## Which of the crystals with the zinc-blende structure reaches the wanted formation energy

This section follows a search through 8 crystals with the zinc-blende structure for a formation energy of -1.7044 eV/atom, with a tolerance of 0.0200 eV/atom, where each candidate was calculated in turn with RPA@r2SCAN in VASP 6.6.1. Before these calculations, all structures were relaxed with r2SCAN. The following table gives the known mean atomic mass of each candidate.

| candidate | mean atomic mass (u) |
|---|---|
| InSb | 118 |
| BiTe | 168 |
| SiGe | 50 |
| TaC | 96 |
| GaSe | 74 |
| ScN | 29 |
| TaGe | 127 |
| CoN | 36 |

Earlier results for crystals with the zinc-blende structure show that those with a higher mean atomic mass mostly have a higher formation energy, and this guided the choice of candidates.

The first candidate is CoN, whose formation energy comes out as 0.3435 eV/atom. Since the result lies above the target, the next candidate has a lower mean atomic mass. It is ScN, at 29 u, and it gives -1.6939 eV/atom. This crystal meets the target within the tolerance and ends the search.